Screening films with (100) faces for a target electron affinity

Which of 15 films with (100) faces reaches an electron affinity of 3.935 eV, within 0.100 eV? WC calculations in SIESTA test one candidate at a time. The geometries used here were relaxed with PBE beforehand. From earlier calculations, the candidates have the following band gaps:

| candidate | crystal structure | film | band gap (eV) |
|---|---|---|---|
| YAlGaN3(100) | P2_1 | 15.3 Å | 2.27 |
| Mg2SiSnN4(100) | I-4 | 4.7 Å | 0.73 |
| LaClO(100) | P4/nmm | 6.2 Å | 3.90 |
| AlCuH4(100) | Cmmm | 5.9 Å | 0.64 |
| GaIn4Bi5(100) | I-4m2 | 4.8 Å | 0.63 |
| ZrHfO4(100) | P2_1 | 5.1 Å | 3.41 |
| GaIn2As2N(100) | Imm2 | 3.9 Å | 1.48 |
| Si2Ge2SnC(100) | Imm2 | 3.8 Å | 0.81 |
| In5As2P3(100) | I-4m2 | 4.3 Å | 1.64 |
| Cd3Hg2Te4Se(100) | I-4m2 | 7.0 Å | 1.19 |
| HfO2(100) | P4_2/nmc | 9.0 Å | 3.19 |
| Ga5Sb4As(100) | Imm2 | 8.7 Å | 0.68 |
| PdSeS(100) | Pca2_1 | 11.7 Å | 0.45 |
| LaNbSi2O8(100) | I-4m2 | 3.5 Å | 1.14 |
| Sr2TiSnO6(100) | I4/m | 8.5 Å | 2.32 |

Earlier results for films with (100) faces show that a larger band gap mostly goes with a smaller electron affinity, which guides the choice.

The search starts with PdSeS(100), which gives 4.585 eV.

The result is too high. Next comes Cd3Hg2Te4Se(100), whose band gap is larger (1.19 eV). It gives 3.901 eV.

That matches the target of 3.935 eV, so this is the crystal sought, found after two runs.